At which share of Al replaced by In does AlF3 (ReO3 type) reach a transverse speed of sound of 5.004 km/s, within 0.100 km/s? This is answered with PET-MAD-S 1.6 calculations in UPET. Only the settings 0, 33.3, 66.7 and 100 % are available for calculation.

The search starts at 66.7 %, which gives 3.440 km/s. This value is too low. One run does not show which way to move, so a second run is made at 33.3 %. It gives 4.066 km/s. The last step went the right way but not far enough. The next run, further on at 0 %, gives 5.068 km/s. The deviation from 5.004 km/s is within the tolerance. In total, the search took three runs. An interpolation between the runs gives about 2.1 % for exactly 5.004 km/s.